A wanted density among crystals of space group P6_3/mmc: search notes

I go through 9 crystals of space group P6_3/mmc one by one, calculating the density with PBE in the unnamed plane-wave code, until one is within 0.200 g/cm³ of 3.368 g/cm³.

For all candidates the mean atomic mass is known beforehand, as listed here:

| candidate | mean atomic mass (u) |
|---|---|
| PdSb3 | 117.93 |
| OsBr2 | 116.68 |
| BeH | 5.01 |
| Cu | 63.55 |
| SiF | 23.54 |
| Al2Pt | 83.01 |
| Zn3F | 53.78 |
| TiTe2 | 101.02 |
| Cs3Ir | 147.74 |

In earlier results for crystals of space group P6_3/mmc, mean atomic masses and densities mostly rise together, a higher mean atomic mass with a higher density. That guides which candidate I try. I start with TiTe2: 6.969 g/cm³. Since the value is too high, I pick SiF, whose mean atomic mass is lower at 23.54 u. Result: 2.771 g/cm³. Too low. I switch to a higher mean atomic mass, choosing Zn3F at 53.78 u: 5.561 g/cm³. No match found. I made three runs in total. The data so far and the search rule suggest the crystal should have a mean atomic mass from 23.54 u to 53.78 u, but every candidate left untried falls outside that range. The closest was SiF (2.771 g/cm³).